For GaAl3N4 (P-4m2), the strain along [001] under uniaxial stress is adjusted until the calculated band gap lies within 0.007 eV of 3.093 eV. All runs use PBEsol in Quantum ESPRESSO. The set of permitted settings is restricted to 0, +1, +2 and +3 %.

Starting at 0 %, the result is 3.139 eV.

With +1 %, the next run gives 3.093 eV. This setting was chosen because the first run, made at the outermost available setting, gave a value above the target, which leaves settings on one side only.

The result lies within the tolerance, so the search ends here.